### Selecting among silver-doped crystals by change in volume per atom

We seek, among 10 silver-doped crystals, a crystal whose change in volume per atom is 5.38 %, to within 0.10 %. Candidates are calculated one after another with MACE-MPA-0 in MACE 0.3.16. The distance to the site's neighbours of each candidate has been calculated before. The table that follows reports these results.

```
candidate,crystal structure,defect,mean distance to neighbours (Å)
ZnS,zinc blende,"Ag-doped, cell of 54 atoms",2.492
SrTiO3,cubic perovskite,"Ag-doped, cell of 40 atoms",2.841
Pb6Te2SeS3,P2/m,"Ag-doped, cell of 24 atoms",3.186
SnSiO4,Cmmm,"Ag-doped, cell of 24 atoms",2.120
MgMnTe2,P-4m2,"Ag-doped, cell of 32 atoms",2.817
LaOs4As12,Im-3,"Ag-doped, cell of 34 atoms",2.608
MgPb2Te2Se,P3m1,"Ag-doped, cell of 24 atoms",3.126
CaZnO2,P3m1,"Ag-doped, cell of 48 atoms",2.366
Mg2Si,antifluorite,"Ag-doped, cell of 48 atoms",2.768
ZrO2,P4_2/nmc,"Ag-doped, cell of 24 atoms",2.083
```

Among silver-doped crystals, a larger distance to the site's neighbours has in earlier results mostly gone together with a smaller change in volume per atom. The search draws on this tendency.

A first calculation for Ag-doped Pb6Te2SeS3 gives a change in volume per atom of 0.22 %. The result falls short of the target. We therefore turn to Ag-doped SnSiO4, whose distance to the site's neighbours of 2.120 Å is smaller. Its value is 5.41 %. With this result the target is met within the tolerance. This crystal is the answer, and the search took two runs.